# Elastic constant C33 of crystals of four elements: search for a target value

Among 12 crystals of four elements, one with an elastic constant C33 of 92.97 GPa, to within 9.00 GPa, is sought. Each candidate is calculated in turn with LDA in GPAW.

Earlier calculations provide the volume per atom of all candidates. They are listed here.

| candidate | structure | volume per atom (Å³) |
|---|---|---|
| ZnCdSeS | P3m1 | 22.5 |
| NaNbSeS | P-6m2 | 18.1 |
| Ca2ZrPbO6 | P4/mmm | 13.7 |
| AlGaInAs3 | P3m1 | 23.9 |
| CaZnSbF | P4/nmm | 18.5 |
| Si2GeSnC2 | P3m1 | 15.0 |
| CrAgTeSe | R3m | 21.4 |
| ScAlBi2O6 | R3 | 11.9 |
| GaB2SbAs2 | P3m1 | 17.6 |
| ZnCdSeS | R3m | 22.6 |
| ZnHgTeSe | R3m | 27.2 |
| ScAlGaN3 | P3m1 | 9.4 |

Earlier data on crystals of four elements show that the elastic constant C33 is mostly lower where the volume per atom is larger. This holds for crystals of four elements and directs the search.

A first calculation for AlGaInAs3 yields 138.32 GPa. This is too high, so a crystal with a larger volume per atom is next: ZnHgTeSe, at 27.2 Å³. It gives 98.20 GPa. The search ends with this crystal, which meets the target of 92.97 GPa after two runs.